**Finding the share of Au replaced by Cu that gives ScAu (CsCl type) a chosen lattice parameter a**

Here the share of Au replaced by Cu serves as the setting to be tuned. The goal is a lattice parameter a of 3.35 Å for ScAu (CsCl type), within 0.01 Å, as calculated with PBEsol in Quantum ESPRESSO 7.5. Only the settings 0, 25, 50, 75 and 100 % are accessible in the calculations.

A first calculation is made at 75 %. It yields 3.25 Å. The first value falls below the target. A second run at 50 % is needed to find the direction, and it gives 3.29 Å. The change was in the right direction but insufficient. The search continues at 25 %, which yields 3.32 Å. The direction was correct, but the step was too short. At 0 %, the result is 3.35 Å. The result meets the target of 3.35 Å within the tolerance. No further run is needed, and the search ends after four runs.

The table below lists every run described above, in the order in which it was made.

```
share replaced (%)  a (Å)
75                   3.25
50                   3.29
25                   3.32
0                    3.35
```